### The minimum direct gap of ZrTiO4 (I-4m2) as a function of strain along [001] under uniaxial stress

The question is at which strain along [001] under uniaxial stress the minimum direct gap of ZrTiO4 (I-4m2) reaches 2.500 eV, within 0.004 eV. Calculations with PBE in VASP 6.6.1 answer it. Calculations are available only at -3, -1.5, 0, +1.5 and +3 %, so the answer must be chosen from these settings.

In the first run, at 0 %, the value obtained is 2.477 eV. The value is below the target. As a single point gives no direction, the next run is at -3 %, which yields 2.449 eV. The last two points, joined by a straight line, meet the target at roughly +2.5 %. The closest available setting is +3 %, with a result of 2.535 eV. The runs at 0 % and +3 % fall on either side of the target. A run at +1.5 %, lying between the two, gives 2.502 eV. At +1.5 %, the result of 2.502 eV is close enough to 2.500 eV. In total the search took four runs.